The aim is to find, among 13 single layers, a crystal whose electron affinity is 2.260 eV within 0.100 eV. We calculate one candidate after another, using r2SCAN in VASP 6.6.1. We took the crystal structures as relaxed beforehand with PBEsol. From earlier calculations, the band gap of each candidate is already known, and the table below lists these values.

| candidate | band gap (eV) |
|---|---|
| P2O3 | 4.4 |
| HfS3 | 1.4 |
| CaMg2Cl6 | 6.3 |
| TiGeO3 | 2.0 |
| CaMg2Br6 | 5.4 |
| Bi4Sb2Te9 | 1.0 |
| CaMg2I6 | 4.2 |
| CuCl2 | 0.8 |
| Mo3Te2Se4 | 1.5 |
| Hf4SeS7 | 1.4 |
| Pt2Se3S | 1.7 |
| HfSn3Se8 | 0.6 |
| ZrS3 | 1.4 |

Previous results for single layers point to a simple trend, in which those with a larger band gap mostly have a smaller electron affinity. The choice of candidates follows this trend.

Our first choice is HfS3. Its electron affinity is 4.747 eV.

That is too high, so next comes a crystal with a larger band gap: P2O3, whose band gap is 4.4 eV. It gives 2.201 eV.

This is the crystal we were looking for, and the search ends here.